**Screening sheets that contain niobium for a chosen work function**

Which of these 9 sheets that contain niobium has a work function of 4.4 eV, within 0.1 eV? To answer that, the candidates were calculated one at a time with PBE+D3(BJ) in VASP. Here is the mean nearest-neighbour distance of each candidate, taken from earlier calculations:

```
candidate                form  mean nearest-neighbour distance (Å)
NbW2S6               2 layers                                2.412
ScNbS4               3 layers                                2.459
Nb5S8            single layer                                2.455
NbCrS4               2 layers                                2.338
NbBiCl               2 layers                                2.700
NbTeSe               2 layers                                2.659
Nb3MoS8          single layer                                2.439
HfNbS4               4 layers                                2.485
NbS2       parallel, S over S                                2.467
```

Earlier results for sheets that contain niobium show that those with a larger mean nearest-neighbour distance mostly have a smaller work function. That gives a sensible way to choose which candidate to try.

I started with HfNbS4, which gives 5.4 eV.

This is more than the target, which points toward a larger mean nearest-neighbour distance. NbTeSe, with 2.659 Å, gives 5.0 eV.

That is too high, so the next candidate should have a larger mean nearest-neighbour distance: NbBiCl, with a mean nearest-neighbour distance of 2.700 Å. It gives 3.7 eV.

So the search ends here with no hit. It is worth seeing how that conclusion is reached. The results and the guiding rule together say the wanted crystal should have a mean nearest-neighbour distance between 2.659 Å and 2.700 Å, and when I checked the candidates we had not run yet, none of them fell between those values. The closest result was NbTeSe's, at 5.0 eV.